# Finding the biaxial strain in the (0001) plane at which CaCN2 (R-3m) reaches a given band gap

The question was which biaxial strain in the (0001) plane gave CaCN2 (R-3m) a band gap of 5.676 eV, within 0.008 eV. It was answered with calculations using PBE0@PBE in GPAW. These calculations started from structures that had already been relaxed with PBEsol. The set of settings at which runs could be made was restricted to -1, -0.5, 0, +0.5 and +1 %.

At −0.5 %, the first run gave 5.636 eV. As the value fell short of the target and one run could not show the direction, a second run was made at +0.5 %. It returned 5.553 eV. The last two runs, joined by a straight line, pointed to about −0.98 %. At −1 %, the closest available setting, the result was 5.681 eV. The tolerance was met at this point, and the search ended.